For ZnTe (zinc blende), what biaxial strain in the (001) plane gives a volume per atom of 29.1 Å³ within 0.1 Å³? Calculations with Stillinger-Weber, done in LAMMPS 22 Jul 2025, will tell us. The available settings are -1.5, 0, +1.5 and +3 %. Any answer therefore has to be one of these values.

We begin at 0 % and obtain 28.4 Å³. The result so far is too low. Since stretching a crystal usually gives it more volume, the next setting should lie on the side that corrects this, so we ran +1.5 %, which gave 28.8 Å³. From a linear estimate based on the last two runs, about +2.6 % should reach the target. The closest setting available is +3 %, giving 29.1 Å³. The value is within the tolerance, which completes the search after three runs.